At which share of La replaced by Sc does the density of LaS (rock salt) reach 5.071 g/cm³, within 0.100 g/cm³? This is determined here through PBE calculations in CP2K. The admissible settings are limited to 0, 33.3, 66.7 and 100 %.

The search begins at 100 %, which gives 3.630 g/cm³.

An extreme setting was used for the first run, and the resulting value fell short of the target. The remaining settings all lie on one side of it. Of these, 33.3 % came next and gave 5.036 g/cm³.

This lies within the tolerance, and the search ends here.